Sought here is the pressure that gives CrSb (NiAs type) a density of 7.8 g/cm³ within 0.1 g/cm³. The values come from LDA in VASP. Sampling is restricted to 0, 2.5, 5, 7.5 and 10 GPa, with nothing in between.

A first calculation at 5 GPa returns 8.2 g/cm³. Next is 2.5 GPa, chosen because pressure raises the density and the value so far is too high. It gives 8.0 g/cm³. By a linear estimate, the target lies at about 0.0 GPa. Running at the nearest setting, 0 GPa, yields 7.8 g/cm³. This falls within the tolerance, so the search for 7.8 g/cm³ ends with three runs.